We want to find which of 16 crystals that contain indium has a bulk modulus of 86.63 GPa, within 5.00 GPa. We calculate the bulk modulus for one candidate at a time with MACE-MPA-0+D3(BJ) in MACE.

Each candidate's formation energy is known from earlier calculations. The values are as follows.

| candidate | formation energy (eV/atom) |
|---|---|
| La4ScIn3O12 (P-1) | -3.02 |
| In8SiGeO16 (P-1) | -1.80 |
| Y2AlInN4 (R3m) | -1.10 |
| Ga2In2Sb3As (Pm) | -0.09 |
| GaInO3 (R-3) | -1.92 |
| ScIn3O6 (R3) | -2.27 |
| In3TlCdAs4Se (R3m) | -0.19 |
| AlGaIn2O6 (P-6m2) | -2.23 |
| Sc5InN6 (C2/m) | -1.75 |
| Zn2AlGaIn2O8 (R3m) | -2.04 |
| GaInSb2 (R3m) | -0.06 |
| GaIn3Se2S2 (P3m1) | -0.55 |
| GaIn4As5 (Imm2) | -0.20 |
| Lu2GaInO6 (R3) | -2.89 |
| AlIn7O12 (P1) | -1.93 |
| AlGaInP3 (C222) | -0.37 |

For crystals that contain indium, earlier results link a higher formation energy to a lower bulk modulus in most cases, and this guides the choice.

The search opens with La4ScIn3O12, which gives 153.36 GPa. Because the result is too high, we move to a higher formation energy and choose GaInO3 (-1.92 eV/atom). Its result is 180.35 GPa. The rule of thumb fails for GaInO3, whose result lies further from the target. Clearly the formation energy does not tell the whole story, and the search goes on. Since the last value is too high, the next candidate is AlGaInP3, with a higher formation energy of -0.37 eV/atom. We obtain 87.26 GPa. The search stops here, after three runs, because this crystal meets the target closely enough.